Searching crystals that contain indium for a wanted band gap

Target: a band gap of 1.70 eV, within 0.10 eV, among 14 crystals that contain indium. Calculations are HSE06@PBE in GPAW, one candidate per run. Geometries: relaxed earlier with PBE, then kept fixed for these calculations. I list the known mean atomic mass of every candidate here:

| candidate | structure | mean atomic mass (u) |
|---|---|---|
| LiInSe2 | I-42d | 69.9 |
| AlInB4N6 | Cm | 22.4 |
| CsInI2 | P-3m1 | 125.4 |
| GaInCdO4 | Imma | 51.6 |
| Al8GaInSb10 | Cm | 80.9 |
| Zn2Al2GaInO8 | C2/m | 35.5 |
| Al4Ga2InAs6P | Cm | 60.2 |
| Sr2In2O5 | Ima2 | 53.9 |
| Ba2NbInO6 | P4/mmm | 57.8 |
| GaInB2N4 | Pm | 32.8 |
| In2O3 | P6/mmm | 55.5 |
| AlIn2As3 | Cm | 80.2 |
| In5AsP4 | I-4 | 77.3 |
| Cs2InAgCl6 | Fm-3m | 70.1 |

Among crystals that contain indium, a higher mean atomic mass has mostly gone with a smaller band gap in earlier results, so I let that guide the choice. Candidate 1 is AlIn2As3. Result: 0.68 eV. That is too low, so next is a crystal with a lower mean atomic mass: Sr2In2O5, at 53.9 u. It gives 2.19 eV. Linear estimate: mean atomic mass about 62.4 u. Nearest remaining: Al4Ga2InAs6P, 60.2 u. Result: 1.65 eV. That matches 1.70 eV within tolerance, so I have my crystal.